# The maximum zone-centre phonon frequency without LO shift of crystals of the CsCl type compared with a target value

Which of 12 crystals of the CsCl type has a maximum zone-centre phonon frequency without LO shift of 209.99 cm⁻¹, within 9.00 cm⁻¹? The maximum zone-centre phonon frequency without LO shift is calculated with PET-OMat-S in UPET, one candidate at a time.

The following table collects the volume per atom of the candidates from earlier calculations.

```
candidate,volume per atom (Å³)
FeNi,11.4
FePt,14.2
NiPd,13.2
ScAl,19.3
NbRu,16.1
TmCd,25.3
TiIn,19.3
TiRh,15.0
MnAl,12.7
FePd,14.1
LiPt,12.8
CePt,22.8
```

To choose among the candidates, we use what earlier results for crystals of the CsCl type show: a larger volume per atom mostly comes with a lower maximum zone-centre phonon frequency without LO shift.

1. The first calculation, for FePd, gives a maximum zone-centre phonon frequency without LO shift of 179.07 cm⁻¹.
2. Because this is too low, we try MnAl, which has a smaller volume per atom (12.7 Å³), and obtain 342.36 cm⁻¹.
3. That is too high, so the next candidate has a larger volume per atom: NiPd, with 13.2 Å³. It gives 209.05 cm⁻¹.

This crystal meets the target of 209.99 cm⁻¹, and the search stops after three runs.